## The biaxial strain in the (001) plane at which ZnCoNiSn (P4mm) reaches the in-plane stress I was after

For ZnCoNiSn (P4mm), I searched for the biaxial strain in the (001) plane that sets its in-plane stress to 4.3 GPa, within 0.4 GPa, using PBE in SIESTA 5.4.2. Only the following settings could be computed: -2.4, -1.2, +1.2 and +2.4 %.

The first calculation, at -2.4 %, comes out at -3.6 GPa.
So far the value was too low. It is well established that more stretching needs more tensile stress, so the next setting to try was -1.2 %, and it gave -2.1 GPa.
That step went the right way but not far enough, so I went further, to +2.4 %. It gives 4.5 GPa.
That is close enough to the target of 4.3 GPa, so the search ends after three runs.
An interpolation between the runs suggests that exactly 4.3 GPa is reached near +2.29 %.